At which biaxial strain in the (111) plane does the minimum direct gap of CdTe (zinc blende) come to 0.662 eV, within 0.010 eV? Calculations with PBEsol, carried out in SIESTA, are used to answer this. Only the settings 0, +1, +2 and +3 % are available for the runs.

The initial calculation at 0 % yields 0.761 eV. The first run, at the extreme setting, gave a value that was too high, which leaves only one direction open. The run at +1 % comes next and yields 0.657 eV. The target is thus met within the tolerance, and the search concludes after two runs. If interpolated between the runs, the setting for exactly 0.662 eV is about +0.95 %.